### Picking out a crystal with the right elastic constant C33 from crystals of four elements

The task is to pick, from 14 crystals of four elements, a crystal whose elastic constant C33 is 489.5 GPa, give or take 20.0 GPa. Each candidate is calculated in turn with PET-OMAD-S, using UPET. The table below lists the formation energy of each candidate, known from earlier calculations.

| candidate | formation energy (eV/atom) |
|---|---|
| Y3Al2InN6 (P3m1) | -1.10 |
| NaGaTeSe (P4/mmm) | -0.33 |
| Hf5NbAl2C4 (P3m1) | -0.81 |
| Y6InPbC2 (P4/mmm) | -0.64 |
| GaBSbN3 (P3m1) | 0.05 |
| BaSrHgP2 (P3m1) | -0.74 |
| ScInAsN (P3m1) | -0.62 |
| MgCd3Se2S2 (P3m1) | -0.76 |
| Cu2HgSiSe4 (I-42m) | -0.28 |
| Zr2HfTiN4 (P-6m2) | -1.88 |
| TaNb3V2N6 (P-62m) | -1.33 |
| Hf2TiC2N (P-3m1) | -1.34 |
| YAlGaN3 (P3m1) | -0.97 |
| Si5Ge2SnC4 (P3m1) | 0.28 |

Earlier results for crystals of four elements show that those with a higher formation energy mostly have a lower elastic constant C33. We can use this to guide our choice among the candidates. We start with NaGaTeSe, whose elastic constant C33 comes out as 110.1 GPa. Too low, so next comes Hf2TiC2N with a lower formation energy of -1.34 eV/atom, giving 457.1 GPa. Since the value is too low, a crystal with a lower formation energy is chosen next. This is Zr2HfTiN4, with -1.88 eV/atom, and it gives 490.4 GPa. This matches the target of 489.5 GPa, so this crystal is the one we were looking for. The search took three runs.